I am looking for the pressure at which the volume per atom of ZrSnS4 (P-4m2) comes to 21.0 Å³ (within 0.1 Å³), using PET-OMat-S in UPET. Runs are possible only at 0, 1, 2 and 4 GPa, so the answer has to come from these settings.

At 0 GPa I get 22.1 Å³. The value so far was too high. Since pressure lowers the volume per atom, I moved to 2 GPa, on the side this points to, and obtained 21.5 Å³. Fitting a line to the last two runs puts the target at about 3.7 GPa, so I went to 4 GPa as the nearest setting. It gives 20.9 Å³. Since this is within the tolerance, no further runs were needed.